Screening crystals of space group Cm that contain sulfur by band gap

Which of 11 crystals of space group Cm that contain sulfur attains a band gap of 0.443 eV, within a tolerance of 0.070 eV? Candidates are calculated in turn, at the PBEsol level in GPAW 26.7.0. The calculations start from structures that had been relaxed with r2SCAN. The following table lists the known mean atomic mass of all candidates.

| candidate | mean atomic mass (u) |
|---|---|
| Zn3Hg5Se4S4 | 102.7 |
| Ga4Te2Se3S | 80.3 |
| Mg2Ge2Te3S3 | 67.3 |
| MgCu2SiSe3S | 56.1 |
| Mg5PbTeSe4S | 67.0 |
| Hg7Te5SeS | 153.8 |
| PbSb2S3O3 | 66.1 |
| ZnHgS2 | 82.5 |
| Zn3CdHg2S6 | 75.2 |
| HfSnS3O | 68.2 |
| MgZn2S3 | 41.9 |

The choice is guided by earlier results for crystals of space group Cm that contain sulfur, in which the band gap is mostly smaller where the mean atomic mass is higher.

Starting with MgZn2S3, one obtains a band gap of 2.254 eV. This is too high, so a crystal with a higher mean atomic mass is taken next: Zn3Hg5Se4S4, whose mean atomic mass is 102.7 u. It gives 0.000 eV. On a linear estimate from the last two results, the target corresponds to a mean atomic mass of roughly 90.8 u. The closest remaining candidate is ZnHgS2, at 82.5 u, which yields 0.442 eV. This is the crystal that was sought, and the search ends after three runs.